The question is this. At which biaxial strain in the (100) plane does the mean nearest-neighbour distance of NaLaTi2O6 (P4/mmm) reach 2.073 Å, within 0.002 Å? We answer it with calculations using r2SCAN in VASP 6.6.1. Only a fixed set of settings can be run: -2, -1, 0, +1 and +2 %.

The search begins at −2 %, and this run gives 2.062 Å. Here the result is too low. Since stretching a crystal usually moves its atoms apart, we can tell where to look rather than guess. The next run uses 0 %, and it yields 2.084 Å. Following the straight line through the last two runs leads to about −1.0 %. So the next run is at −1 %, which yields 2.073 Å. This meets the target of 2.073 Å within the tolerance. The search took three runs.